Which of 11 crystals that contain hafnium comes to a Young's modulus of 149.77 GPa, within 10.00 GPa? Calculations with PET-OMat-S in UPET, made one candidate at a time, answer this.

For each candidate, the mean nearest-neighbour distance was already available from earlier calculations. These values are as follows.

```
candidate            mean nearest-neighbour distance (Å)
Zr2Hf4C5N (Pm)                                     2.310
HfNbAlC (P-3m1)                                    2.394
Zr2HfSn3N8 (C2/m)                                  2.139
Hf2CoNi3Si4 (P-4m2)                                2.383
HfCrN2 (P3m1)                                      2.010
BaHfSb2 (I4/mmm)                                   3.159
Hf5TiN6 (P2/m)                                     2.234
HfWN2O2 (Pc)                                       2.021
ZrHf2VO8 (Cmmm)                                    2.027
SrHfSb2Te2 (P4mm)                                  3.086
Hf2CoNiPt2Si4 (Cm)                                 2.436
```

For crystals that contain hafnium, earlier results indicate that the Young's modulus is mostly lower where the mean nearest-neighbour distance is larger. I chose the candidates accordingly.

1. I began with BaHfSb2, which gave 47.50 GPa.
2. With the result too low, a smaller mean nearest-neighbour distance was called for, and SrHfSb2Te2 (3.086 Å) came next, giving 57.27 GPa.
3. A straight line through the last two results put the target at a mean nearest-neighbour distance of about 2.395 Å. Of the remaining candidates, HfNbAlC came nearest (2.394 Å) and gave 245.06 GPa.
4. This is too high, so I turned to a crystal with a larger mean nearest-neighbour distance: Hf2CoNiPt2Si4, whose mean nearest-neighbour distance is 2.436 Å. It gave 184.97 GPa.

The search ended without a match. From the results so far and the rule that guided the search, the wanted crystal should have a mean nearest-neighbour distance between 2.436 Å and 3.086 Å, yet none of the untried candidates falls in that range. The closest result was that of Hf2CoNiPt2Si4, at 184.97 GPa.